I looked for the pressure at which Mg6Sb3As (R-3m) has a mean nearest-neighbour distance of 2.73 Å, within 0.01 Å. The runs used TPSS in VASP. We can only run it at 0, 1, 2, 3 and 4 GPa.

The first run, at 0 GPa, gave 2.75 Å.

The value so far is too high. We know that pressure usually brings the atoms closer together. So I tried 1 GPa next. It gives 2.73 Å. This lies within the tolerance of the target. The search took two runs.